The aim is to find the biaxial strain in the (100) plane at which the mean nearest-neighbour distance of In2Si2O7 (C2/m) comes to 1.737 Å, within 0.001 Å, using PBE calculations in VASP. The accessible settings are limited to 0, +0.75, +1.5 and +2.25 %, and no intermediate values can be run.

The search starts at 0 %, which gives 1.733 Å. Physically, stretching a crystal usually moves its atoms apart. The value so far being too low, the next run uses +0.75 % and produces 1.737 Å. This is within the tolerance of the target, and the search ends.